Searching crystals of two elements for a chosen minimum direct gap

In this example we search among 14 crystals of two elements. The goal is a minimum direct gap of 2.5 eV, within 0.2 eV. We run rSCAN calculations in GPAW, one candidate after another. Before these calculations, the structures were relaxed. The method used for that step was PBE.

Each candidate has a known mean atomic mass. The following table lists them.

```
candidate,structure,mean atomic mass (u)
Li2S,antifluorite,15.3
WO3,ReO3 type,58.0
ZnS,wurtzite,48.7
MgTe2,Pa-3,93.2
AlSb,zinc blende,74.4
K2S,antifluorite,36.8
AlN,wurtzite,20.5
HfC,zinc blende,95.3
GaAs,zinc blende,72.3
Rb2S,antifluorite,67.7
Cs2S,antifluorite,99.3
SiGe7,P3m1,67.1
ZnSe2,Pa-3,74.4
Na2S,antifluorite,26.0
```

Here is a useful pattern from earlier results. Among crystals of two elements, the minimum direct gap is mostly smaller when the mean atomic mass is higher. This guides the search.

The search starts at SiGe7. There the minimum direct gap is 0.2 eV. The target is higher than this. We move to a crystal with a lower mean atomic mass. That is AlN, at 20.5 u. The result is 4.8 eV. By a straight line through the last two points, the target lies near 43.8 u in mean atomic mass. ZnS (48.7 u) is nearest and gives 2.6 eV. So this crystal matches the target of 2.5 eV. We can stop the search now.